At which biaxial strain in the (001) plane does the volume per atom of CsPbCl3 (cubic perovskite) reach 36.0 Å³, within 0.1 Å³? Calculations with vdW-DF-C09 in SIESTA 5.4.2 answer this. Sampling is restricted to -1, -0.5, 0, +0.5 and +1 %, with nothing in between.

At -0.5 %, the first run gives 35.1 Å³.

So far the result is too low. Because stretching a crystal usually gives it more volume, the search turns to 0 %. The run there gives 35.4 Å³.

Following a straight line through the last two runs leads to about +1.00 %. At +1 %, nearest to that, the result is 36.0 Å³.

This falls within the tolerance, so the search for 36.0 Å³ ends with three runs.

For reference, every run from the steps above is collected here, in order.

```
strain (%),volume per atom (Å³)
-0.5,35.1
0,35.4
1,36.0
```